This entry tracks a search over pressure for CdSe (zinc blende). The target is a mean nearest-neighbour distance of 2.61 Å within 0.01 Å, and each run uses PBEsol in VASP 6.6.1. We can run at 0, 1.5, 3 and 4.5 GPa, with nothing in between.

Starting point 0 GPa yields 2.64 Å. With the value too high and the fact that pressure usually brings the atoms closer together, 3 GPa is the next setting to run. It yields 2.59 Å. Drawing a straight line through the two latest results puts the target at about 1.8 GPa, so 1.5 GPa is used as the nearest available setting. Result: 2.61 Å. That is within tolerance, so the search stops here.